This search concerns Si4SnC5 (R3m): which pressure gives a density of 4.447 g/cm³, within 0.010 g/cm³? Each run is a PET-MAD-S 1.6 calculation in UPET 0.3.1. The settings available for the runs are 0, 3, 6, 9 and 12 GPa, and no others.

Run one is at 0 GPa. It gives 4.209 g/cm³. So far the result is too low. We know that pressure raises the density, so the next run uses 6 GPa. It gives 4.334 g/cm³. Following a straight line through the two latest results, the target should lie near 11.4 GPa. The run at 12 GPa, the nearest setting, gives 4.453 g/cm³. This meets the target of 4.447 g/cm³ within the tolerance. The search is complete.